This part of the data set records a search for the biaxial strain in the (001) plane that brings the volume per atom of ZnCdO2 (Cm) to 14.512 Å³, to within 0.030 Å³, using calculations with PBE in VASP 6.6.1. Runs can be carried out at -3, -2, -1 and 0 % and at no other settings.

The search begins at 0 %, where the result is 14.582 Å³. The value so far was too high, and since stretching a crystal usually gives it more volume, the search moved to -2 %, which gave 14.327 Å³. According to a linear estimate based on the last two runs, the target is reached at about -0.5 %. The nearest available setting is -1 %, where the result is 14.457 Å³. No available setting gives a result within the tolerance of the target. The two neighbouring settings -1 % and 0 % bracket 14.512 Å³, and the closer of them, -1 %, gives 14.457 Å³. A straight line between their results would reach the target at about -0.6 %.